**A search over the thickness of a film with (110) faces for a chosen density of states near the Fermi level of TaMo (CsCl type)**

Using PBEsol in GPAW, we seek the thickness of a film with (110) faces for which the density of states near the Fermi level of TaMo (CsCl type) comes to 0.77 states/eV per atom, allowing a tolerance of 0.01 states/eV per atom. Runs were possible at 4.5, 9, 13.6 and 18.1 Å and at no other settings, which limits the question to these points.

The search opens with a run at 4.5 Å, which gives 1.33 states/eV per atom.
With the first run at a limit of the range and its value too high, the search could move in one direction only. It turned next to 13.6 Å, and the result was 0.79 states/eV per atom.
Continuing in the same direction, a run at 18.1 Å gives 0.77 states/eV per atom, since the last step had not gone far enough.
That is close enough to the target of 0.77 states/eV per atom, and the search is complete after three runs.